## Searching crystals of space group P4_2/mnm that contain oxygen for a target formation energy

To find a crystal with a formation energy of −2.2640 eV/atom within 0.0600 eV/atom among 9 crystals of space group P4_2/mnm that contain oxygen, candidates are calculated one after another with SevenNet-l3i5 in SevenNet 0.13.0. Earlier calculations provide the volume per atom of all candidates, as summarized below.

```
candidate  volume per atom (Å³)
Na3AgO3                  15.275
NbO2                     12.234
HgBi2O6                  15.040
CdO                      17.899
Na3CuO3                  13.655
Na3AuO3                  15.026
Ta2CuO6                  11.731
ZrO2                     13.332
SnO2                     12.611
```

For crystals of space group P4_2/mnm that contain oxygen, earlier results link a larger volume per atom with a higher formation energy in most cases, which indicates where to look next.

1. First, Na3CuO3 is calculated, giving a formation energy of −1.1477 eV/atom.
2. The value is too high, which points to a smaller volume per atom. The next candidate, Ta2CuO6 at 11.731 Å³, gives −2.2792 eV/atom.

With this result the crystal sought is found, and no further candidates are examined.